Picking a crystal by density among crystals that contain antimony

I wanted one of 10 crystals that contain antimony with a density of 4.788 g/cm³, within 0.200 g/cm³. The candidates were calculated one by one with r2SCAN in VASP.

The mean atomic mass is already known for every candidate:

| candidate | mean atomic mass (u) |
|---|---|
| In2Bi3Sb (P-6m2) | 163.1 |
| Na3Sb (Fm-3m) | 47.7 |
| GaIn3Sb3P (Amm2) | 101.3 |
| Al4In2SbAs3P2 (Cm) | 62.2 |
| GaCu6Sb (Pmm2) | 71.6 |
| Hg3Sb (Fm-3m) | 180.9 |
| NbCd2SbAs4 (Pmm2) | 92.4 |
| Al2Ga2SbP3 (Amm2) | 51.0 |
| ScAl2GaSb4 (P4/mmm) | 82.0 |
| K3SbO4 (P-43n) | 37.9 |

Looking at earlier results for crystals that contain antimony, those with a higher mean atomic mass tend to have a higher density. I used that to pick candidates.

The first candidate is K3SbO4, and its density comes out at 3.061 g/cm³. The value falls short, so the search moves to a higher mean atomic mass. Al4In2SbAs3P2, with 62.2 u, comes out at 4.170 g/cm³. Going by a straight line through the last two results, the target sits at roughly 75.7 u in mean atomic mass. Next is GaCu6Sb (71.6 u), the closest match left, at 8.932 g/cm³. After three runs, I have to report that the search came up empty. The results and the search rule both point to a mean atomic mass somewhere between 62.2 u and 71.6 u, and there's no untried candidate in that interval. Al4In2SbAs3P2's value of 4.170 g/cm³ was the nearest we got.